**Memo: pressure needed to reach a target band gap for CdSe (zinc blende)**

Target: a band gap of 1.42 eV for CdSe (zinc blende), within 0.01 eV. The setting varied is pressure, and the band gap is calculated with HSE06 using PySCF 2.15.1. Prior to the calculations, each structure was relaxed with PBEsol. Runs are available only at 0, 1.5, 3 and 4.5 GPa.

A first calculation at 0 GPa returns 1.24 eV. The first run used the setting at one end of the range, and its value came out too low. Only settings on one side remain, so 3 GPa is next. It gives 1.36 eV. On a linear estimate the target lies at about 4.5 GPa. Running at the nearest available setting, 4.5 GPa, yields 1.41 eV. The result meets the target (1.42 eV) within tolerance. Search complete.